**A search for a set degree of spin polarisation near the Fermi level across crystals that contain nickel**

Goal: pick, from 9 crystals that contain nickel, a crystal with a degree of spin polarisation near the Fermi level of 75 % within 1 %. The degree of spin polarisation near the Fermi level comes from PBE+rVV10L runs in VASP 6.6.1, one candidate at a time.

The mean atomic mass is known beforehand for each candidate:

```
candidate	structure	mean atomic mass (u)
TaCoNiRu	F-43m	100
Mn2FeNi	P4/mmm	56
HfCoNiRu	F-43m	99
FeNi	P4/mmm	57
Co6NiPt	P4/mmm	76
MnZnNi2	Pmmm	59
TiCoNiRu	F-43m	67
Fe6NiPt	P4/mmm	74
CoNiCuRu	F-43m	71
```

Earlier results for crystals that contain nickel show that a higher mean atomic mass mostly goes with a higher degree of spin polarisation near the Fermi level. This guides the choice of the next candidate.

The first candidate is MnZnNi2, with a degree of spin polarisation near the Fermi level of 4 %. The result falls short of the target. We move to a higher mean atomic mass and take TaCoNiRu (100 u), which yields 75 %. This crystal meets the target of 75 %, so the search ends after two runs.